The aim is to identify, among 12 crystals that contain carbon, a crystal with a band gap within 0.1 eV of 2.7 eV. The band gap is obtained with rVV10 in VASP 6.6.1 for a single candidate at a time. The table below gives, for each candidate, the mean nearest-neighbour distance obtained in earlier calculations.

| candidate | structure | mean nearest-neighbour distance (Å) |
|---|---|---|
| PH2C8SF3 | P-1 | 1.36 |
| H3C3S | P2_1/c | 1.25 |
| Se2C | Pna2_1 | 1.72 |
| TaC | rock salt | 2.26 |
| C5F4 | P2_1/c | 1.37 |
| TeH5C5N3 | P-1 | 1.22 |
| NaHgB2C2 | P-3m1 | 1.99 |
| Zr2CS2 | I4/mmm | 2.42 |
| H5C7 | P2_1 | 1.14 |
| H9C14NO | P2_1/c | 1.16 |
| CO2 | rutile | 1.18 |
| MgC2 | rutile | 1.56 |

For crystals that contain carbon, previous results indicate that the band gap is mostly smaller where the mean nearest-neighbour distance is larger. The choice of the next candidate is based on this trend. Starting with CO2, one obtains a band gap of 6.2 eV. Being too high, this result points to a crystal with a larger mean nearest-neighbour distance. The choice falls on NaHgB2C2 (1.99 Å), which yields 0.0 eV. A straight line through the preceding two results points to a mean nearest-neighbour distance of about 1.64 Å. The candidate nearest this value is MgC2 (1.56 Å), for which 2.6 eV is obtained. With 2.6 eV, MgC2 reaches the target after three runs.